The aim was to find the strain along [001] under uniaxial stress at which the density of Ti2Ta2Co5Ni (P4mm) reached 10.13 g/cm³, within 0.01 g/cm³. This was determined by calculations with PET-OMat-S in UPET 0.3.1. No settings other than -2, -1, 0, +1 and +2 % could be used for the runs.

The initial setting was 0 %, for which 10.16 g/cm³ was obtained. The current value was too high, and because stretching a crystal usually lowers its density, the search turned to the side this implied. At +2 % the result was 10.09 g/cm³. A linear estimate from the last two runs placed the target near +0.9 %. The run was made at the closest available setting, +1 %, and gave 10.13 g/cm³. As this was within the tolerance, the search stopped at that point.

Every run mentioned above appears in the following table, arranged in the order of execution.

```
strain (%)  density (g/cm³)
0                     10.16
2                     10.09
1                     10.13
```